## Search among crystals that contain manganese for a set band gap on the k-point mesh

Goal: among 12 crystals that contain manganese, find one with a band gap on the k-point mesh of 3.1 eV (tolerance 0.1 eV). Each candidate is calculated separately in VASP 6.6.1 at the PBE+U level. Zero stands for any gap under 0.1 eV.

Known formation energy values for the candidates, from earlier calculations:

| candidate | structure | formation energy (eV/atom) |
|---|---|---|
| MnCr2Ge2O6 | Pnnm | −1.77 |
| TiMnO3F2 | P2_1/m | −2.64 |
| NaCaMnF6 | C2/c | −3.33 |
| Na2MnAlF7 | Imma | −3.34 |
| Sr3MnIrO6 | R-3c | −2.48 |
| KMnCrF6 | Imma | −3.05 |
| Li5MnO4 | Aea2 | −2.09 |
| Rb2Mn2Ag4O5 | P2_1/c | −1.03 |
| Na6Ti2MnF18 | P-3m1 | −3.26 |
| Cs2Mn3CuF12 | R-3m | −2.78 |
| K2MnCrF10 | Pmc2_1 | −2.82 |
| Mg3MnSi2O8 | P2_1/c | −3.06 |

For crystals that contain manganese, earlier results link a higher formation energy with a smaller band gap on the k-point mesh in most cases. Candidates are picked with this in mind.

Beginning with MnCr2Ge2O6 gives 1.3 eV. To bring the value up, TiMnO3F2 is chosen (formation energy −2.64 eV/atom, lower). Result: 0.0 eV. Contrary to the guide, TiMnO3F2 gives a result further from the target. The search goes on with the formation energy as a rough pointer only. To bring the value up, Na2MnAlF7 is chosen (formation energy −3.34 eV/atom, lower). Result: 3.9 eV. The last two results, joined by a straight line, point to a formation energy of about −3.20 eV/atom. Taking Na6Ti2MnF18, at −3.26 eV/atom, gives 3.5 eV. To bring the value down, KMnCrF6 is chosen (formation energy −3.05 eV/atom, higher). Result: 1.8 eV. The result lies below the target. The next candidate therefore has a lower formation energy: Mg3MnSi2O8, at −3.06 eV/atom, which gives 3.1 eV. This crystal fits the target, and the search ends after six runs.